Which of 12 crystals that contain strontium has a maximum zone-centre phonon frequency without LO shift of 1485.59 cm⁻¹, within 40.00 cm⁻¹? The candidates are calculated one by one with PET-OMat-S in UPET 0.3.1. Earlier calculations provide the volume per atom for each candidate, as given in the following table.

\begin{tabular}{lrr}
\hline
candidate & structure & volume per atom (Å³) \\
\hline
SrCaH4 & Pmn2\_1 & 13.42 \\
Sr2HfMnO6 & I4/m & 12.60 \\
Sr3Rh2S7 & I4/mmm & 21.78 \\
SrZrGa2Pb2 & Amm2 & 27.28 \\
Sr2VIrO6 & I4/m & 12.16 \\
Sr2PtTeO6 & I4/m & 13.86 \\
SrTe & rock salt & 38.04 \\
Sr2FeOsO6 & P4/mmm & 12.61 \\
SrBi2 & Cmcm & 34.62 \\
SrMnF6 & Fm-3m & 19.33 \\
Sr3BiP & P-6m2 & 43.38 \\
SrLi2CdH6 & P4/mmm & 9.86 \\
\hline
\end{tabular}

Among crystals that contain strontium, a larger volume per atom has mostly gone with a lower maximum zone-centre phonon frequency without LO shift in earlier results, and the search makes use of this.

The first crystal calculated is Sr2FeOsO6, with the result 732.52 cm⁻¹. With the value too low, SrLi2CdH6 is chosen next for its smaller volume per atom of 9.86 Å³. Its result is 1512.82 cm⁻¹. The search is complete, since this crystal meets the target, 1485.59 cm⁻¹.